We run VASP 6.6.1 with PBEsol on AlGa2As2P (P3m1) and change the biaxial strain in the (11-20) plane until the mean nearest-neighbour distance lands on 2.393 Å, within 0.002 Å. The runs are limited to -1.5, -0.75, 0, +0.75 and +1.5 %, and nothing in between.

Running first at 0 %, we get 2.406 Å. Right now we are too high. Here the physics helps: stretching a crystal usually moves its atoms apart. That points us to -1.5 %, which gives 2.382 Å.

If we draw a straight line through the last two points, it reaches the target near -0.81 %. We run the closest available setting, -0.75 %, and get 2.394 Å. We are within the tolerance now, so we can stop. In total it takes three runs.